The biaxial strain in the (001) plane at which LuVO4 (I4_1/amd) reaches a desired maximum zone-centre phonon frequency without LO shift

At which biaxial strain in the (001) plane does the maximum zone-centre phonon frequency without LO shift of LuVO4 (I4_1/amd) reach 906.94 cm⁻¹, within 1.00 cm⁻¹? Calculations with PBEsol in the unnamed code answer this. Each candidate setting must come from this list: 0, +0.8, +1.6 and +2.4 %.

The search opens at +0.8 % with a result of 897.06 cm⁻¹.

The value falls short, but a single point gives no direction. A second run at 0 % yields 906.70 cm⁻¹.

The value falls inside the tolerance around the target, which ends the search after two runs.